The target is a density of 4.94 g/cm³ for Ba3WS6 (Fm-3m), within 0.02 g/cm³. I varied the pressure and calculated each setting with PBE in ABINIT 10.8.3. At the moment the only settings I can compute are 0, 1.5, 3, 4.5 and 6 GPa.

Starting at 0 GPa, I got 4.47 g/cm³.

Right now the value is too low. Since pressure raises the density, I moved to 1.5 GPa. The value there is 4.60 g/cm³.

A linear estimate through the last two runs points to about 5.4 GPa. 6 GPa is the nearest setting available, and it gives 4.93 g/cm³.

That result meets the target within the tolerance. No further runs are needed.